**Ionisation energy across films that contain oxygen and the search for a target value**

The task is to pick out, from 9 films that contain oxygen, a crystal whose ionisation energy is 6.9 eV within 0.1 eV. Each candidate is calculated in turn with PBE, using VASP. For reference, these are the mean nearest-neighbour distances of the candidates, known from earlier calculations:

| candidate | crystal structure | film | mean nearest-neighbour distance (Å) |
|---|---|---|---|
| SrCuO2(001) | Cmcm | 4.0 Å | 2.00 |
| Sr2TiSnO6(100) | I4/m | 5.7 Å | 2.03 |
| SiGeO4(001) | P2_1/c | 7.1 Å | 1.71 |
| TiO2(001) | P4_2/mnm | 5.9 Å | 1.80 |
| LiO(11-20) | P6_3/mmc | 6.3 Å | 1.74 |
| NaLaTi2O6(100) | I-42m | 5.5 Å | 1.96 |
| MgTiO3(100) | C2/m | 19.0 Å | 1.87 |
| GdO(110) | zinc blende | 7.6 Å | 2.22 |
| Al4GeO8(001) | C2/m | 7.6 Å | 1.80 |

For films that contain oxygen, earlier results suggest that the mean nearest-neighbour distance and the ionisation energy mostly move in opposite directions: a larger mean nearest-neighbour distance tends to mean a lower ionisation energy. I chose the candidates with this in mind.

1. First came NaLaTi2O6(100). Its ionisation energy came out at 5.5 eV.
2. Too low, so the search moved to a smaller mean nearest-neighbour distance. The next candidate, TiO2(001) with 1.80 Å, gave 6.9 eV.

Since that is close enough to 6.9 eV, this crystal is the one the search was meant to find, and the search ends after two runs.